The task: find the pressure at which TiSi2 (Fddd) has a density of 4.241 g/cm³, give or take 0.009 g/cm³. Each trial is a PET-MAD-S 1.6 calculation run in UPET 0.3.1. Only the settings 0, 1.5, 3 and 6 GPa are open to us, so we work with these.

At 1.5 GPa, the first calculation gives 4.203 g/cm³. The current value is too low, and pressure raises the density. Both together point to 6 GPa as the next setting. Running it gives 4.330 g/cm³. Using a linear estimate through the last two points gives about 2.8 GPa. The nearest setting is 3 GPa, and there the value is 4.247 g/cm³. The result falls within the tolerance, so the search is finished after three runs.